**Matching the density of W3MoSe4S4 (Pm) to a goal through the share of Se replaced by Te**

Using rev-vdW-DF2 in CP2K 2026.2, we look for the share of Se replaced by Te that brings the density of W3MoSe4S4 (Pm) to 7.86 g/cm³, with a tolerance of 0.01 g/cm³. The available settings are limited to 0, 25, 50, 75 and 100 %.

The first calculation is done at 100 %. It comes out at 8.01 g/cm³.

The first run already used a setting at one end of the range, and its result came out too high. That leaves only the settings on one side, so the next run uses 50 %, which gives 7.90 g/cm³.

The last two runs, joined by a straight line, put the target at roughly 32 %. At 25 %, the closest setting to that, the result is 7.86 g/cm³.

This lies within the tolerance around the target of 7.86 g/cm³, and the search stops after three runs.

The table below lists all the runs described above, in the order in which they were made.

| share replaced (%) | density (g/cm³) |
|---|---|
| 100 | 8.01 |
| 50 | 7.90 |
| 25 | 7.86 |